**Crystals of space group R3m that contain oxygen screened for a prescribed volume per atom**

The aim is to identify which of 8 crystals of space group R3m that contain oxygen has a volume per atom of 20.8 Å³ within 0.1 Å³. Candidates are calculated one after another with PBE in VASP 6.6.1.

Before the search, the mean atomic mass of each candidate is already available, as shown in the following table.

```
candidate  mean atomic mass (u)
SrCaPt3O8                  64.7
NaTi4BiO8                  39.4
CeO                        78.1
ZnGa2O4                    38.4
VTlO3                      60.7
SrZrO3                     45.4
CaFe4CuO8                  32.5
Mg2ZnCdO4                  36.3
```

For crystals of space group R3m that contain oxygen, it is known from earlier results that a higher mean atomic mass is mostly accompanied by a larger volume per atom. This trend is used to select the next candidate. The calculation of Mg2ZnCdO4 is carried out first and gives 10.7 Å³. This result is below the target, so a crystal with a higher mean atomic mass is taken next: CeO, whose mean atomic mass is 78.1 u. It gives 20.8 Å³. This crystal is therefore accepted as the one looked for, and the search is concluded.